We search for the biaxial strain in the (10-10) plane that brings the density of B6P (R-3m) to 2.618 g/cm³, with a tolerance of 0.009 g/cm³. Each run uses PBEsol in Quantum ESPRESSO 7.5. Only the settings -2, -1, 0, +1 and +2 % are available for runs.

A first run at +2 % returns 2.538 g/cm³. The value so far is too low. Since stretching a crystal usually lowers its density, the next run uses 0 %. It gives 2.623 g/cm³. The result lies within the tolerance, and the target of 2.618 g/cm³ is met after two runs. Interpolated between the runs, 2.618 g/cm³ corresponds to about +0.12 %.